## Finding the biaxial strain in the (0001) plane that gives MoS2 (P6_3/mmc) a desired band gap

The question here is at which biaxial strain in the (0001) plane the band gap of MoS2 (P6_3/mmc) reaches 0.96 eV, within 0.02 eV. Calculations with G0W0@PBE in ABINIT are used to answer it. All structures were first relaxed with PBE+D3(BJ) and then used as they were. Calculations are available only at the following settings: -1.5, 0, +1.5 and +3 %.

A first calculation at 0 % yields 1.23 eV. Since the result is too high and one point says nothing about the trend, we add a run at +3 %. It gives 0.95 eV. This is close enough to 0.96 eV to end the search, which took two runs in total. For reference, an interpolation between the runs gives about +2.89 % for exactly 0.96 eV.